We want the biaxial strain in the (001) plane at which V3MoSe8 (C2/m) has a maximum atomic spin moment of 0.972 μB, to within 0.007 μB, and we find it with PBEsol calculations in ABINIT. The choice is limited to the settings that can actually be calculated, namely -2.4, -1.6, -0.8 and 0 %.

The first run, at 0 %, gives 1.111 μB. The opening run sat at one end of the range of settings, and its value was too high. With only one direction left to explore, we move to -1.6 %, which produces 1.026 μB. Drawing a straight line through the last two results puts the target near -2.62 %. We take -2.4 %, the closest setting on offer, and get 0.968 μB. That is within the tolerance, so the search ends here after three runs.